Calculations with PBEsol in VASP determine the biaxial strain in the (001) plane that brings the density of Sc2InN3 (Immm) to 5.842 g/cm³ within 0.020 g/cm³. Calculations can be run at -2.4, -1.2, 0, +1.2 and +2.4 % and at no other settings.

Run 1 at +1.2 %: 5.753 g/cm³. Current value: too low. Because stretching a crystal usually lowers its density, the search moves to 0 % and obtains 5.853 g/cm³. The search is complete after two runs, as this result lies within tolerance.